## Locating the share of In replaced by Al at which InSe (P6_3/mmc) attains a prescribed mean nearest-neighbour distance

The question here is at which share of In replaced by Al the mean nearest-neighbour distance of InSe (P6_3/mmc) reaches 2.67 Å, within 0.01 Å, and calculations with rev-vdW-DF2 in VASP are used to answer it. The calculations, however, can be carried out only at the settings 0, 12.5, 62.5, 75 and 100 %, and the answer must therefore be sought among these values.

The first run, at 75 %, gives 2.48 Å. Being too low, this calls for a change of setting, but its direction cannot be told from one run. A second run at 100 % gives 2.47 Å. As the result has moved away from the target, the search turns back to 12.5 %, on the other side, where the result is 2.63 Å. The change was in the right direction but fell short, and a run at 0 %, further along, gives 2.67 Å. This meets the target 2.67 Å within the tolerance, which concludes the search after four runs.